The biaxial strain in the (0001) plane required for a target effective hole mass of K3NaTe2O6 (P-3)

Which biaxial strain in the (0001) plane gives K3NaTe2O6 (P-3) an effective hole mass of 1.99 mₑ, within 0.01 mₑ? Runs with PBE+D3(BJ) in CP2K 2026.2 settle the question. All structures come from an earlier relaxation with PBEsol. Calculations are available only at the following settings: -3.6, -2.4, -1.2 and 0 %.

Starting at 0 %, the value comes out as 1.91 mₑ. Because the first setting lay at the limit of the range and the value came out too low, only one side is left to search. The run at −2.4 % gives 2.01 mₑ. Between −2.4 % and 0 % the target is crossed, so −1.2 % is tried next, with a result of 1.95 mₑ. Neither −2.4 % nor −1.2 % gives a result within the tolerance, although the target of 1.99 mₑ lies between their results and no setting exists between them. The closer of the two is −2.4 %, with 2.01 mₑ. Linear interpolation puts the target near −2.0 %.